The question addressed here is which of 16 crystals of space group P3m1 reaches a density of 3.43 g/cm³, allowing a deviation of 0.20 g/cm³. Candidates were calculated singly with r2SCAN in VASP 6.6.1.

The mean atomic mass is available for all candidates and is tabulated here.

```
candidate	mean atomic mass (u)
Pd7Si2Ge2	86.0
AlIn3SbAs3	89.7
Al2InBi3	132.6
Hf3Ti3C4	72.7
Ga2InBN4	40.1
Ga3AsN2	52.0
Al5GaP2N4	26.9
MgCd5Se3S3	76.6
Mg2Cd4Se3S3	69.3
Si2Sn	58.3
Nb2CoNi2Si4	52.7
Nb2Ge3Pb4C3	105.7
PtSnPb4C4	119.1
Zn3CdSeS3	60.5
AlW	105.4
CuBiNF	76.4
```

The selection is guided by earlier results for crystals of space group P3m1: in these, a higher mean atomic mass mostly goes with a higher density.

1. For Ga2InBN4, the first candidate, the calculated density is 6.02 g/cm³.
2. As the result exceeds the target, the search moves to a lower mean atomic mass. The next candidate, Al5GaP2N4 (26.9 u), yields 3.36 g/cm³.

This crystal meets the target within the tolerance and is the one sought.